We search 13 crystals of space group P2/m that contain copper for one with a lattice parameter a of 4.3973 Å, within 0.0100 Å. Each candidate is calculated separately with EAM in LAMMPS 22 Jul 2025.

Known values of the mean atomic mass for the candidates:

```
candidate	mean atomic mass (u)
CoNiCu2	61.18
Co2Cu	60.47
CoNi2Cu	59.97
Co2NiCu	60.03
CoCu2Ag	73.47
NiCu2Ag	73.41
Co4NiCu2Pt	77.07
AlCu2Ag	65.49
Co5NiCu2	60.06
Ni3Cu5	61.73
CoCuAg2	84.55
CoCuPt2	128.16
CoCu	61.24
```

Earlier results show a trend for crystals of space group P2/m that contain copper. A higher mean atomic mass usually comes with a larger lattice parameter a. We choose candidates with this in mind.

We start with NiCu2Ag, which gives 4.5544 Å.

The value is above the target. We move to a lower mean atomic mass and try Co2NiCu (60.03 u), which gives 4.3582 Å.

The linear estimate is a mean atomic mass of about 62.70 u. The closest remaining candidate is Ni3Cu5, at 61.73 u, which gives 4.4536 Å.

Too high. Next is Co5NiCu2, whose mean atomic mass is lower, at 60.06 u. The result is 4.3538 Å.

Below target. CoNiCu2 has a higher mean atomic mass, 61.18 u, and gives 4.3633 Å.

Too low. Next is CoCu, whose mean atomic mass is higher, at 61.24 u. The result is 4.4006 Å.

That matches 4.3973 Å. The search ends after six runs.